# Finding the share of Ga replaced by Al that gives GaCuS2 (R-3m) a target volume per atom

The task is to find the share of Ga replaced by Al at which GaCuS2 (R-3m) has a volume per atom of 18.50 Å³, to within 0.04 Å³. The calculations use PBEsol in the unnamed code. We can only run the calculation at the following settings: 0, 33.3, 66.7 and 100 %.

The starting run at 33.3 % comes out at 18.72 Å³.

That is too high, and from a single run we cannot tell which way to go. A second run at 66.7 % gives 18.49 Å³. This matches the target of 18.50 Å³ within the tolerance, so the search stops after two runs.